Finding the right elastic constant C12 among crystals that contain strontium

Our candidates are 11 crystals that contain strontium. The goal is an elastic constant C12 of 139.46 GPa, within 5.00 GPa. Each calculation uses PBEsol in Quantum ESPRESSO 7.5 and covers one crystal.

First, the formation energy of every candidate. Earlier calculations give these values:

```
candidate         structure  formation energy (eV/atom)
SrMnO3     cubic perovskite                     -2.3503
SrAl2H2               P-3m1                     -0.3451
BaSrNb2O6             Fm-3m                     -2.9562
NaSrP          half-Heusler                     -0.7965
SrGaSnH                P3m1                     -0.5151
SrAg2Si2             I4/mmm                     -0.3582
Sr3Al2O6             I4/mmm                     -3.0016
SrGa2H2               P-3m1                     -0.4783
SrMgF4                 R-3m                     -3.6095
SrZrAl2O6            P4/mmm                     -3.0437
Sr3AsCl3              Pm-3m                     -2.0855
```

We can lean on earlier results for crystals that contain strontium. In those, crystals with a higher formation energy mostly had a lower elastic constant C12. The choice follows this trend. The first candidate is SrAg2Si2. Its elastic constant C12 comes out as 34.50 GPa. The result is too low. We move to a lower formation energy and take SrZrAl2O6 (-3.0437 eV/atom). It gives 135.08 GPa. That is close enough to 139.46 GPa. This crystal is the one we wanted.